# Finding the biaxial strain in the (001) plane that gives Ga2AsP (P-4m2) a wanted elastic constant C12

Question: at what biaxial strain in the (001) plane is the elastic constant C12 of Ga2AsP (P-4m2) equal to 31.73 GPa, within 0.40 GPa? Method: PBEsol calculations with Quantum ESPRESSO 7.5. The choice is limited to -3, -2, -1 and 0 %, the only settings at which runs can be made.

The search begins at 0 %, which gives 27.45 GPa.
The first result, taken at an end of the range, was too low. That leaves settings on one side only, so we go on with -1 %, which yields 29.69 GPa.
A linear estimate from the last two runs points to about -1.9 %, so we run at -2 %, the closest setting, and get 31.90 GPa.
That is close enough to 31.73 GPa, so we stop.